I am looking for a crystal among 10 films that contain indium whose ionisation energy is 5.12 eV, within 0.07 eV. Each candidate is calculated in turn with HSE06@PBE in GPAW. The crystal structures had been relaxed with r2SCAN before these calculations.

For each candidate, the table below lists the band gap from earlier calculations.

| candidate | crystal structure | film | band gap (eV) |
|---|---|---|---|
| AlInAs2(100) | Pmn2_1 | 4.2 Å | 2.351 |
| Al2InP3(100) | Imm2 | 7.9 Å | 2.246 |
| AlIn2P3(010) | Cc | 7.0 Å | 2.248 |
| MgInBr3(001) | Pnma | 22.7 Å | 2.643 |
| GaInO3(11-20) | R3c | 10.5 Å | 2.908 |
| InCl(001) | Cmcm | 20.3 Å | 2.083 |
| MgHfIn2O6(11-20) | P-3m1 | 7.0 Å | 3.371 |
| InAgS2(110) | I-42d | 4.2 Å | 3.085 |
| AgInTe2(110) | I-42d | 4.5 Å | 2.370 |
| RbInTe2(101) | I4/mcm | 8.5 Å | 2.153 |

The choice is guided by earlier results for films that contain indium. In these, crystals with a larger band gap mostly also have a higher ionisation energy.

First candidate: MgInBr3(001), with an ionisation energy of 6.15 eV. That is too high, so the next candidate should have a smaller band gap: RbInTe2(101), with 2.153 eV. It gives 5.11 eV. The search is complete after two runs, since this crystal is the one that was looked for.